We wish to determine the biaxial strain in the (001) plane for which Li2AlGaO4 (C2/m) has a minimum direct gap of 7.092 eV, allowing a tolerance of 0.020 eV. Each trial is a calculation with PBE0@PBE, carried out in GPAW. All structures entered the calculations in the form obtained from an earlier relaxation with PBE. The search is restricted to the settings at which runs can be performed, namely -1, 0, +1 and +2 %.

We begin at 0 %, which yields 7.212 eV. This value is too high. One run alone cannot show which way to go, so we next calculate at +1 %, with the result 7.090 eV. This agrees with the target within the tolerance, and the search concludes. An interpolation between the runs places the exact value 7.092 eV at roughly +0.98 %.